### Target Young's modulus within crystals that contain boron

We want a crystal with a Young's modulus of 218.1 GPa, within 10.0 GPa, from a list of 15 crystals that contain boron. Method: PET-OMAD-S, program: UPET 0.3.1, one candidate per run. Each candidate's formation energy is known from previous calculations and listed below.

```
candidate           formation energy (eV/atom)
Sc3PbB (Pm-3m)                         -0.5543
In4B2AsP5 (Pm)                         -0.0124
TiVB2 (Amm2)                           -0.9004
Ti6GaSiB (P-6)                         -0.5831
AlB3N4 (P-43m)                         -1.1104
AlGaBP3 (P3m1)                         -0.2407
Ti3AlB (Pm-3m)                         -0.3992
AlInB2N4 (R3m)                         -0.4861
AlB2AsP2 (I-4m2)                       -0.1820
Sc2AlBN4 (P4/mmm)                      -0.8343
NbMo2B6 (R-3m)                         -0.4823
Ti3Ta3Si2B (P-62m)                     -0.6361
Al2B3P4N (Cm)                          -0.1941
Ga2BSb3 (P3m1)                          0.1716
Sc6InB2Sb (P4/mmm)                     -0.5794
```

Earlier results for crystals that contain boron show that those with a higher formation energy mostly have a lower Young's modulus, which helps pick the next candidate.

The first run is Al2B3P4N, giving 70.6 GPa. Below target. Next is Sc6InB2Sb, with a lower formation energy (-0.5794 eV/atom). Result: 155.7 GPa. Going by a linear estimate, the target sits at a formation energy of about -0.8619 eV/atom. We ran Sc2AlBN4 (-0.8343 eV/atom), the closest left, and got 358.4 GPa. Linear estimate: a formation energy of about -0.6579 eV/atom. The nearest remaining candidate is Ti3Ta3Si2B at -0.6361 eV/atom, which gives 240.1 GPa. Drawing a straight line through the two latest points suggests a formation energy near -0.5992 eV/atom. So next is Ti6GaSiB (-0.5831 eV/atom): 211.8 GPa. That matches 218.1 GPa within the tolerance, so this is our crystal.